On the density of crystals that contain strontium and the choice of a crystal with a set value

The question is which of 11 crystals that contain strontium has a density of 3.5 g/cm³, within 0.2 g/cm³. The density is calculated with PET-OMat-S in UPET 0.3.1, one candidate at a time.

The table below gives the known mean atomic mass of every candidate.

```json
[
  {"candidate": "Sr2N (R-3m)", "mean atomic mass (u)": 63.08},
  {"candidate": "SrMgCl4 (P4/mmm)", "mean atomic mass (u)": 42.29},
  {"candidate": "Sr3As2 (R-3c)", "mean atomic mass (u)": 82.54},
  {"candidate": "SrNi2As2 (P4/nmm)", "mean atomic mass (u)": 70.97},
  {"candidate": "BaSrTa2O6 (P4/mmm)", "mean atomic mass (u)": 68.28},
  {"candidate": "SrZrNi10 (P6/mmm)", "mean atomic mass (u)": 63.81},
  {"candidate": "SrZrPd2Bi2 (R3m)", "mean atomic mass (u)": 134.94},
  {"candidate": "SrLiIn3P4 (P-43m)", "mean atomic mass (u)": 62.55},
  {"candidate": "SrVBi2 (I4/mmm)", "mean atomic mass (u)": 139.13},
  {"candidate": "SrCaCrReO6 (F-43m)", "mean atomic mass (u)": 46.19},
  {"candidate": "NaSrLaWO6 (F-43m)", "mean atomic mass (u)": 52.94}
]
```

For crystals that contain strontium, earlier calculations indicate that the density is mostly higher where the mean atomic mass is higher. The search made use of this.

The search begins with SrVBi2, which gives 7.6 g/cm³. The value being too high, the search turns to Sr3As2, which has a lower mean atomic mass (82.54 u). Its calculated value is 3.6 g/cm³. Its result meets the target of 3.5 g/cm³ within the tolerance, which identifies it as the crystal sought.